# Al5InN6 (P31m): matching a target density by varying the biaxial strain in the (0001) plane

The question was at which biaxial strain in the (0001) plane the density of Al5InN6 (P31m) reached 4.19 g/cm³, within 0.02 g/cm³. We answered it with PBE calculations in the unnamed code. We could run the calculations at -3, -1.5, 0, +1.5 and +3 % and at no other settings.

We started at +3 %. The result was 3.88 g/cm³.

We had a value that was too low. The physics was clear: stretching a crystal usually lowers its density. So 0 % came next. Its result was 4.05 g/cm³.

We drew a straight line through the last two results. It hit the target near -2.5 %. We ran the closest setting, -3 %, and got 4.23 g/cm³.

One result at -3 % was on one side and one at 0 % on the other. We ran at -1.5 %, between them, and got 4.14 g/cm³.

No setting met the tolerance. The target of 4.19 g/cm³ lay between the results of two neighbouring settings, -3 % and -1.5 %. Of the two, -3 % came closer, with 4.23 g/cm³. Joining the two results by a straight line gave about -2.3 % for the target.